Objective: find the thickness of a film with (10-10) faces at which the band gap of ZnO (wurtzite) reaches 0.81 eV within 0.02 eV. Each run is a PBE calculation in VASP 6.6.1. Runs are available only at the following settings: 5.7, 8.5, 11.4 and 14.2 Å.

Run 1, at 5.7 Å: 1.30 eV. First run: boundary setting, value too high. Consequently only one direction is open. The next run, with 11.4 Å, returns 0.90 eV. The target has not yet been reached in the direction of the last step, so the setting is moved further, to 14.2 Å. Result: 0.82 eV. This meets the target within the tolerance, which concludes the search.